## The distance to the site's neighbours of OsB2 (Pmmn) as a function of share of B replaced by C

Using r2SCAN in VASP, we looked for the share of B replaced by C at which the distance to the site's neighbours of OsB2 (Pmmn) comes to 1.600 Å, allowing a deviation of 0.010 Å. Calculations are available only at 0, 6.25, 12.5 and 25 %, so the answer is limited to these settings.

At 12.5 %, the starting point, the result is 1.748 Å. The value is above the target, but a single run gives no direction, so we tried 0 % next and obtained 1.879 Å. By a linear estimate from the last two results the target lies near 26.6 %, so the next run was at 25 %, the closest available, giving 1.595 Å. That is close enough to the target, 1.600 Å, and the search stops here after three runs.